Here we search for the biaxial strain in the (0001) plane that gives TiSi6C7 (R3m) an effective electron mass of 1.643 mₑ, within 0.004 mₑ, using GFN1-xTB in tblite. The crystal structures were relaxed beforehand with another method, PBEsol. Keep in mind that runs can be done at -0.75, 0, +0.75 and +1.5 % and nowhere in between.

The search begins at 0 %, which gives 1.671 mₑ. That is too high, and one run does not show which way to go, so we try +1.5 %. It gives 1.626 mₑ. Draw a straight line through the last two results: it hits the target near +0.93 %. The nearest setting we can use is +0.75 %, and it gives 1.644 mₑ. The result is within the tolerance, so no more runs are needed. The search took three runs.